This memo describes a search among 10 crystals of four elements for one with a band gap of 1.7 eV, within 0.1 eV. Candidates are calculated one by one with HSE06 in VASP. The candidates and their formation energy, as obtained in earlier calculations, are listed in the table below.

| candidate | structure | formation energy (eV/atom) |
|---|---|---|
| Al4GaAsP4 | Cm | -0.665 |
| YAl2InN4 | P2/m | -0.918 |
| Ca8Bi3PO2 | Amm2 | -1.654 |
| Al3GaIn6P10 | C2 | -0.446 |
| Mg2Ge2Sb3As | C2 | -0.180 |
| NaAl2AgSe4 | I-4 | -0.974 |
| Sr2NbAlO6 | Fm-3m | -3.154 |
| CuAgSb2S4 | Pmn2_1 | -0.255 |
| ZnIn2Se3S | Cm | -0.734 |
| LiInSi2O6 | C2/c | -2.565 |

Previous results for crystals of four elements suggest that a higher formation energy is mostly accompanied by a smaller band gap. The next candidate is chosen on this basis. A first calculation, for Sr2NbAlO6, gives 4.6 eV. The result lies above the target, so NaAl2AgSe4 is taken next because of its higher formation energy of -0.974 eV/atom. It gives 2.8 eV. With the result too high, a candidate with a higher formation energy is selected, namely Mg2Ge2Sb3As at -0.180 eV/atom. It yields 1.0 eV. Using a linear estimate from the last two results, the target corresponds to a formation energy of about -0.489 eV/atom. Al3GaIn6P10 is closest with -0.446 eV/atom, and its calculation yields 2.1 eV. Drawing a straight line through the two most recent results gives a formation energy of roughly -0.349 eV/atom. Among those left, CuAgSb2S4 (-0.255 eV/atom) is nearest and yields 1.7 eV. This crystal meets the target of 1.7 eV within the tolerance and is the one sought.